**Biaxial strain in the (100) plane needed to reach a target effective hole mass in Li2SiO3 (Cmc2_1)**

At which biaxial strain in the (100) plane does the effective hole mass of Li2SiO3 (Cmc2_1) reach 2.037 mₑ, within 0.010 mₑ? This is answered here by calculations with LDA in SIESTA. Calculations are available only at the following settings: -2.4, -1.6, -0.8 and 0 %.

At 0 %, the starting point, the result is 2.198 mₑ.

The search began at one boundary of the settings, where the value proved too high. Moving to the only side left, it tries -0.8 % and finds 2.124 mₑ.

A linear estimate from the last two results puts the target near -1.74 %. We run the closest available setting, -1.6 %, and obtain 2.041 mₑ.

Since this lies within the tolerance, the search is finished.